The aim is to find the strain along [010] under uniaxial stress at which the band gap of Si11Ge (Pmm2) comes to 0.15 eV, within 0.01 eV. Calculations with PBEsol in GPAW are used for this. Runs can be carried out at the following settings only: 0, +1, +2 and +3 %.

A first run is made at +1 %. It gives 0.35 eV. As the value is above the target and one run cannot show the direction, the next run is at +3 %. The result is 0.15 eV. Since this is within the tolerance, the search is closed, having taken two runs in total.